Target: a volume per atom of 13.520 Å³ ± 0.040 Å³ for BaMnO3 (P6_3/mmc). Setting varied: biaxial strain in the (0001) plane. Method: PBEsol in GPAW. Runs are available only at -1.5, -0.75, 0, +0.75 and +1.5 %.

We begin at +0.75 % and obtain 13.707 Å³. The result so far is too high. Since stretching a crystal usually gives it more volume, the next run uses 0 %, which gives 13.523 Å³. This is within the tolerance, and the search ends.